Selecting from crystals that contain rubidium on the basis of mean nearest-neighbour distance

Among 13 crystals that contain rubidium, the aim is to find one with a mean nearest-neighbour distance of 1.871 Å, within 0.060 Å, by calculating the mean nearest-neighbour distance with PBE in VASP for one candidate after another.

The table below lists the mean atomic mass, already known, for each candidate.

```
candidate                  mean atomic mass (u)
RbZn2AsS (I-4m2)                           64.6
RbVF3 (P6_3/mmc)                           38.7
RbAgI2 (P-3m1)                            111.8
Rb3NbO8 (I-42m)                            39.8
RbLuSe2 (R-3m)                            104.6
Rb2SrSnIBr5 (Pmmm)                         90.4
Rb2S (antifluorite)                        67.7
CsRbNa2H4O4 (Cm)                           27.7
Rb2Cd8AsP5 (P2/m)                          81.3
Cs5RbBr2O2 (I4/mmm)                        94.2
RbMgScN2 (P-4m2)                           36.5
RbFeF3 (cubic perovskite)                  39.7
RbW2O6 (Fd-3m)                             61.0
```

Earlier results for crystals that contain rubidium show that those with a higher mean atomic mass mostly have a larger mean nearest-neighbour distance, which guides the choice among these candidates.

The search starts with RbAgI2, which gives 3.275 Å.

With the result above the target, Rb3NbO8 is chosen for its lower mean atomic mass of 39.8 u. It gives 1.895 Å.

The crystal thus meets the target within the tolerance, and the search ended.